It is asked at which thickness of a film with (001) faces the mean nearest-neighbour distance of MgF2 (rutile) reaches 1.942 Å, within 0.002 Å. The question is answered by calculations with SevenNet-0 in SevenNet 0.13.0. The settings open to calculation are restricted to 6.2, 7.7, 9.3 and 10.8 Å.

A value of 1.951 Å results from the first run, at 10.8 Å. A value that is too high was obtained in the first run, which used the end point of the range of settings. The remaining settings all lie on one side of it, and 7.7 Å is taken next. It gives 1.933 Å. With the target enclosed by the runs at 7.7 Å and 10.8 Å, the intermediate setting 9.3 Å is chosen next. It gives 1.941 Å. With this result the target of 1.942 Å is reached within the tolerance, and the search is ended.